# Selecting a crystal by bulk modulus from crystals of three elements

Which of 11 crystals of three elements comes to a bulk modulus of 83.8 GPa, within 7.0 GPa? Calculations with PET-OMAD-S in UPET, made one candidate at a time, answer this. Earlier calculations provide the following values of the volume per atom for the candidates.

```
candidate,volume per atom (Å³)
InAg6Au (P4/mmm),17.19
Ga3BiN2 (I-4m2),16.81
GaMo6Bi (Pm-3),15.90
La4P3Se (Pm-3m),27.04
B4PN3 (Cm),7.27
Al5As2P3 (I-4m2),21.39
LaSc2N3 (P-3m1),13.19
LiTlGe (half-Heusler),22.02
LiCdBi (half-Heusler),26.15
ZrCdAg2 (Heusler),18.42
NbSiC2 (P-4m2),12.17
```

Earlier results show a tendency among crystals of three elements: a larger volume per atom mostly goes with a lower bulk modulus. This served as a guide for the choice. A first calculation for La4P3Se gave 63.5 GPa. As the result was below the target, the next candidate needed a smaller volume per atom. LiCdBi, with 26.15 Å³, gave 37.5 GPa. Contrary to the rule, LiCdBi took the value further from the target, which shows that the volume per atom alone does not decide. With the result too low, a smaller volume per atom was called for, and LiTlGe (22.02 Å³) came next, giving 41.8 GPa. This is too low, so I turned to a crystal with a smaller volume per atom: ZrCdAg2, whose volume per atom is 18.42 Å³. It gave 109.1 GPa. I estimated the required volume per atom at about 19.77 Å³ with a straight line through the last two points. Al5As2P3, at 21.39 Å³, was the closest match left and gave 76.8 GPa. With this result inside the tolerance, this crystal is the one sought, found after five runs.